For ThAsTe (P4/nmm), the share of As replaced by P is varied until the lattice parameter a comes to 4.214 Å within 0.002 Å. Method: PBEsol, program: the unnamed code. Calculations can be carried out at 0, 25, 50, 75 and 100 % and at no other settings.

Run 1, at 0 %: 4.248 Å. 50 % was chosen next, because the first run, made at one end of the range, had given a value that was too high and left settings on only one side. It gave 4.223 Å. The linear estimate is about 68 %. Nearest setting: 75 %. Result: 4.214 Å. This is within the tolerance, and the search ends.